# Selecting a crystal from the crystals that contain antimony by its minimum direct gap

Calculations with GPAW at the PBE+D3 level were carried out candidate by candidate to find which of 8 crystals that contain antimony has a minimum direct gap of 2.051 eV within 0.010 eV. The formation energy of each candidate is known from earlier calculations and is listed in the following table.

```json
[
  {"candidate": "Al2SbAs (P3m1)", "formation energy (eV/atom)": -0.278},
  {"candidate": "Al2SbP (P-4m2)", "formation energy (eV/atom)": -0.333},
  {"candidate": "Al3SbP2 (P3m1)", "formation energy (eV/atom)": -0.407},
  {"candidate": "Ga4SbAs2P (I-42m)", "formation energy (eV/atom)": -0.314},
  {"candidate": "SbI3 (R-3)", "formation energy (eV/atom)": -0.658},
  {"candidate": "Al3SbAs2 (P3m1)", "formation energy (eV/atom)": -0.340},
  {"candidate": "Al4SbAs2P (Pm)", "formation energy (eV/atom)": -0.411},
  {"candidate": "Al4SbAs3 (Amm2)", "formation energy (eV/atom)": -0.372}
]
```

Since earlier results for crystals that contain antimony show that a higher formation energy mostly goes with a smaller minimum direct gap, the candidates are chosen with this in mind.

Calculated first, Al2SbAs has a minimum direct gap of 0.538 eV.

The value lies below the target, and the next candidate, SbI3, has a lower formation energy of -0.658 eV/atom. It yields 2.055 eV.

With this result, the search has found the crystal it was looking for, after two runs.